Goal: a volume per atom of 12.046 Å³ (within 0.007 Å³) for YSc2GaN4 (C2/m), reached by changing the strain along [001] under uniaxial stress. Calculations were done with MACE-MPA-0 in MACE. Runs were only possible at -3.6, -2.4, -1.2 and 0 %.

A first run was made at -1.2 % and gave 12.143 Å³.

Because stretching a crystal usually gives it more volume and the last result was too high, the next setting followed directly: -3.6 %. Its run gave 12.048 Å³.

The value was within the tolerance, so we stopped after two runs.